At which strain along [010] under uniaxial stress does the band gap of Mg2Cd3Te4S (Cm) reach 1.12 eV, within 0.01 eV? This is answered here by calculations with PBE in GPAW 26.7.0. For reference, the available settings are -2.4, -1.6, -0.8 and 0 %, and no others.

Starting at -2.4 %, the calculation gives 1.01 eV.

Since the first run already used the outermost setting and fell short, only one side of the range is left to try. With -0.8 %, the value comes out at 1.09 eV.

The last two points define a straight line that meets the target at about -0.20 %. At 0 %, the closest available setting, the value is 1.12 eV.

That is close enough to the target of 1.12 eV, and the search stops here.